Searching crystals of space group P-43m that contain oxygen for a target longitudinal speed of sound

Which of these 13 crystals of space group P-43m that contain oxygen has a longitudinal speed of sound of 10.691 km/s, within 0.100 km/s? I calculate the longitudinal speed of sound one candidate at a time, with PBEsol in VASP 6.6.1. The table gives the known mean atomic mass of every candidate.

```
candidate  mean atomic mass (u)
Zr3GeO8                      40
Zn4Se3O                      64
Zn4TeO3                      55
Mg3CdO4                      31
Zn4S3O                       47
Be4SO3                       15
Zn4Te3O                      83
Zn3CdO4                      47
Mg3ZnO4                      25
Zn4SO3                       43
Zn4SeO3                      49
Be4Se3O                      36
Be4Te3O                      54
```

My choice follows earlier results for crystals of space group P-43m that contain oxygen, in which the longitudinal speed of sound is mostly lower where the mean atomic mass is higher.

1. I begin with Zn4Te3O and get a longitudinal speed of sound of 3.823 km/s.
2. Below target. The next choice is Be4SO3, with a lower mean atomic mass of 15 u, giving 10.645 km/s.

This is the crystal I was looking for.